The task is to find, among 8 crystals that contain yttrium, one with a band gap of 3.19 eV, to within 0.10 eV. Each candidate is calculated separately with PW91 in VASP 6.6.1.

The following table collects the volume per atom of the candidates from earlier calculations.

```
candidate	volume per atom (Å³)
YC2 (I4/mmm)	14.0
YRe2GeC (Cmcm)	16.4
Y2TiPbO6 (R32)	15.2
Li3Y (Fm-3m)	23.3
YTaO4 (P-4m2)	11.7
LaYSc2O6 (P4/mmm)	13.2
LaYAl2O6 (P4/mmm)	10.6
YAlGa2N4 (Pm)	13.0
```

To choose among the candidates, we use what earlier results for crystals that contain yttrium show: a larger volume per atom mostly comes with a smaller band gap. For YC2, the first candidate, the calculated band gap is 0.00 eV. Because this is too low, we try LaYAl2O6, which has a smaller volume per atom (10.6 Å³), and obtain 3.15 eV. This crystal is the one that was looked for, so the search ends here.